# Setting the minimum direct gap of TiGeO4 (F-43m) by pressure

For TiGeO4 (F-43m), the pressure is sought that brings the minimum direct gap to 5.205 eV, within 0.020 eV, using r2SCAN calculations in VASP 6.6.1. No setting other than 0, 1.5, 3, 4.5 and 6 GPa can be run.

The search starts at 0 GPa, which gives 4.965 eV. An extreme setting was tried first and returned a value below the target. The search continues on the one side left, with 1.5 GPa, which gives 5.083 eV. The linear estimate from the last two runs is about 3.1 GPa. The closest setting available is 3 GPa, which gives 5.193 eV. The value falls within the tolerance, and no further runs are needed.

All runs described above are listed below in the order they were made.

| pressure (GPa) | minimum direct gap (eV) |
|---|---|
| 0 | 4.965 |
| 1.5 | 5.083 |
| 3 | 5.193 |